### Which of the crystals that contain silicon has the wanted minimum direct gap

A minimum direct gap of 3.05 eV, within 0.10 eV, is wanted from one of 11 crystals that contain silicon. Calculations with LAK in VASP 6.6.1 test the candidates one after another. The geometries come from an earlier relaxation with PBE. The mean atomic mass of every candidate is known in advance. It is listed below.

| candidate | structure | mean atomic mass (u) |
|---|---|---|
| ZnSiO3 | C2/m | 28.29 |
| Si3Sn | R-3m | 50.74 |
| SiO2 | Pna2_1 | 20.03 |
| SiGeO4 | C222_1 | 27.45 |
| HfSi2GeO8 | I-4m2 | 36.27 |
| SiGe | P3m1 | 50.36 |
| Hf2SiN4 | I-42d | 63.01 |
| Si4GeC5 | I-4m2 | 24.50 |
| HfTiSi2O8 | Pm | 34.21 |
| SiGe | Pm | 50.36 |
| Y2Si3N4O3 | P-42_1m | 30.51 |

A guide for crystals that contain silicon: when the mean atomic mass is higher, the minimum direct gap is mostly smaller. Earlier results show this.

Starting with Y2Si3N4O3, we obtain 4.13 eV. That is too high. So we take a crystal with a higher mean atomic mass: HfSi2GeO8, at 36.27 u. It gives 2.12 eV. A linear estimate from the last two points gives a mean atomic mass of about 33.60 u. Of those left, HfTiSi2O8 comes nearest, with 34.21 u. It gives 2.35 eV. No crystal was found. Judging by the results and the search rule, the wanted mean atomic mass lies between 30.51 u and 34.21 u. Every untried candidate falls outside this window. The nearest value came from HfTiSi2O8, with 2.35 eV.